Screening crystals that contain silicon by band gap

Among 14 crystals that contain silicon, we look for one with a band gap of 1.144 eV, within 0.200 eV. We calculate candidates one by one with WC in SIESTA 5.4.2. The structures come from an earlier relaxation with PBEsol. The mean atomic mass is known for all candidates. The table collects it.

```
candidate  structure  mean atomic mass (u)
WMoSi4            P2                  65.4
HfSi4C5          R3m                  35.1
MgSiN2        Pna2_1                  20.1
Mo3Si          Pm-3n                  79.0
Hf2SiGeO8         Pm                  48.8
ZrTiSi4         F222                  41.9
ZrSiC2          P3m1                  35.8
PdPt3Si2        Amm2                 124.6
ZrSiO4        P4/nbm                  30.6
Mg2SiO4       spinel                  20.1
HfPtSi2       Pmn2_1                 107.4
NbSiC2        P6_3mc                  36.3
SiGeN2O         P2_1                  28.9
MgSiAs2        I-42d                  50.6
```

Among crystals that contain silicon, a higher mean atomic mass mostly goes with a smaller band gap, according to earlier results. This guides our next pick.

For NbSiC2, our first candidate, the band gap is 0.000 eV. We need a higher value, so we choose MgSiN2, with a lower mean atomic mass of 20.1 u. Its result is 4.150 eV. A linear estimate from the last two results points to a mean atomic mass of about 31.8 u. We take ZrSiO4, at 30.6 u the closest remaining candidate, and obtain 3.350 eV. Since the value lies above the target, we move to a higher mean atomic mass and take ZrSiC2, at 35.8 u. It yields 0.638 eV. The result falls short, so we pick HfSi4C5, whose mean atomic mass is lower at 35.1 u. We obtain 1.173 eV. The search ends at HfSi4C5: it gives 1.173 eV, close enough to 1.144 eV.